Target: a mean nearest-neighbour distance of 1.6369 Å ± 0.0010 Å for Si2GeO6 (C222). The setting varied is pressure, and each run is a PET-OMat-S calculation in UPET. The available settings are limited to 0, 3, 6 and 9 GPa.

At 3 GPa, the starting point, the result is 1.6289 Å. It is known that pressure usually brings the atoms closer together. As the value at this point was too low, 0 GPa was chosen next and returned 1.6373 Å. This meets the target within the tolerance, and the search finished after two runs. For exactly 1.6369 Å, interpolation between runs gives a setting of about 0.14 GPa.